**Finding a crystal with a given density among crystals of space group I-42d**

We searched 11 crystals of space group I-42d for one with a density of 5.602 g/cm³, within 0.100 g/cm³, computing the density of each candidate in turn with PBEsol in VASP.

The candidates and their known mean atomic mass are as follows.

```
candidate  mean atomic mass (u)
NaGaSe2                    62.7
Ga2SnTe                    96.4
Mg2SeS                     39.9
Ga2SbP                     73.0
WS2                        82.7
GeS2                       45.6
Hf2SiN4                    63.0
LiBO2                      12.4
SnTe2                     124.6
TiCdN2                     47.1
Mg2TeS                     52.1
```

Earlier results for crystals of space group I-42d show that those with a higher mean atomic mass mostly have a higher density, which guides the choice among these candidates.

The first candidate is NaGaSe2, whose density comes out as 3.984 g/cm³. Too low, so a higher mean atomic mass was needed next. Ga2SnTe, with a mean atomic mass of 96.4 u, yields 5.416 g/cm³. As this falls short of the target, we moved to SnTe2, a crystal with a higher mean atomic mass (124.6 u), which gives 5.764 g/cm³. Taken together, the results so far and the rule guiding the search place the wanted crystal at a mean atomic mass between 96.4 u and 124.6 u, but none of the remaining untried candidates falls in that range. The closest result was that of SnTe2, at 5.764 g/cm³, so the search ends here after three runs without a match.